# Search among single layers for a target effective hole mass

This search looked among 11 single layers for one with an effective hole mass of 0.449 mₑ, within 0.100 mₑ, calculating one candidate after another with PBE in VASP 6.6.1.

For each candidate the minimum direct gap was known from earlier calculations, as listed in the following table.

| candidate | minimum direct gap (eV) |
|---|---|
| Zr2SeS3 | 0.89 |
| BiSbI6 | 2.45 |
| La2Bi2Se3SO2 | 0.74 |
| WMoTe2S2 | 1.44 |
| GePb3TeSe2S | 1.11 |
| Zr2TeSe3 | 0.39 |
| Al2NCl | 2.63 |
| PtSnS4 | 1.75 |
| InCl | 2.81 |
| GeTe | 0.93 |
| GaBi2SbTe6 | 0.64 |

Among single layers, earlier results had shown that the effective hole mass was mostly larger where the minimum direct gap was larger. The candidates were picked with this in mind.

The first candidate was WMoTe2S2, with an effective hole mass of 4.384 mₑ.

The value was above the target. A smaller minimum direct gap was needed, and GaBi2SbTe6, at 0.64 eV, gave 0.468 mₑ.

This crystal met the target within the tolerance, so the search ended here.